Search among crystals of space group Pm for a target volume per atom

This section searches 10 crystals of space group Pm for a volume per atom of 17.2 Å³, within 0.3 Å³. Each candidate is calculated in turn with MACE-MPA-0 in MACE 0.3.16. The mean atomic mass is known for all candidates. The table lists it.

| candidate | mean atomic mass (u) |
|---|---|
| HfSi2Ge3N8 | 40.3 |
| YGaIn2N4 | 55.5 |
| Si4GePbN8 | 36.0 |
| Zr7NiSi8 | 57.6 |
| ZrHfTiVO8 | 41.4 |
| BaZnSeO | 74.4 |
| Al4Ga4As5N3 | 50.2 |
| HfSi4GeN8 | 34.0 |
| Al4CoNi3 | 42.9 |
| La3YO6 | 60.2 |

The choice of candidates is guided by earlier results. For crystals of space group Pm, those with a higher mean atomic mass mostly have a larger volume per atom.

The first run is for YGaIn2N4. It gives 15.5 Å³. The value is below the target. The next candidate should have a higher mean atomic mass. Zr7NiSi8 has 57.6 u, and it gives 17.2 Å³. The tolerance is met. The search ends after two runs.